The in-plane stress of TiH (P4_2/mmc) depends on the biaxial strain in the (001) plane, and the task is to find the setting at which it equals 1.745 GPa within 0.500 GPa. All calculations use WC in SIESTA. Runs can be carried out only at -2.4, -1.2, +1.2 and +2.4 %, so the answer has to be found among these settings.

The initial run is made at -2.4 % and gives -5.192 GPa. So far the value is too low. Since more stretching needs more tensile stress, the next setting should lie on the side that corrects this, and -1.2 % was chosen. It gave -2.733 GPa. By a linear estimate from the two most recent runs, the target lies at about +1.0 %. The calculation at the nearest available setting, +1.2 %, gives 1.971 GPa. This is within the tolerance, and the search ends here after three runs.